**A target isotopically pure lattice thermal conductivity at 300 K among crystals of three elements**

We search 10 crystals of three elements for an isotopically pure lattice thermal conductivity at 300 K of 33.44 W/(m K) within 4.00 W/(m K), calculating each candidate separately with PET-OMat-S+D3(BJ) in UPET. We already know the mean atomic mass of every candidate, as the following table shows.

| candidate | mean atomic mass (u) |
|---|---|
| Al2AsP (P3m1) | 39.96 |
| GaIn3N4 (P6_3mc) | 58.78 |
| AlBP2 (P-4m2) | 24.93 |
| AlBAs2 (P-4m2) | 46.91 |
| KLiSe (P4/nmm) | 41.67 |
| AlBN2 (P-4m2) | 16.45 |
| Ga5InSb6 (P3m1) | 99.50 |
| YInN2 (P-4m2) | 57.94 |
| Al2InAs3 (I-4m2) | 65.59 |
| GaAlSb2 (P-4m2) | 85.06 |

Among crystals of three elements, a higher mean atomic mass mostly goes with a lower isotopically pure lattice thermal conductivity at 300 K, according to earlier results. The search uses this to pick candidates. The first candidate is Al2AsP, with an isotopically pure lattice thermal conductivity at 300 K of 47.56 W/(m K). That is too high, so the next candidate has a higher mean atomic mass: AlBAs2, at 46.91 u. It gives 79.09 W/(m K). Against the rule of thumb, AlBAs2 lands further from the target. The mean atomic mass alone does not decide the outcome. Since the value is too high, we move to a higher mean atomic mass and calculate GaAlSb2 (85.06 u), which yields 32.99 W/(m K). That matches the target of 33.44 W/(m K) within the tolerance, and the search ends after three runs.